The biaxial strain in the (0001) plane is varied until the bulk modulus of InBSbP (R3m) comes to 62.57 GPa, within 1.00 GPa. The runs use PBEsol in Quantum ESPRESSO 7.5. A run can be set up at -1.5, 0, +1.5 and +3 %, but not at any other setting.

A first run at 0 % gives 77.04 GPa. The value lies above the target. Since the direction is not yet known, a second run follows at −1.5 %. It gives 84.97 GPa. A linear estimate from the last two runs points to about +2.7 %. The closest setting on offer is +3 %. It gives 62.40 GPa. That meets the target within the tolerance, so the search finishes with three runs.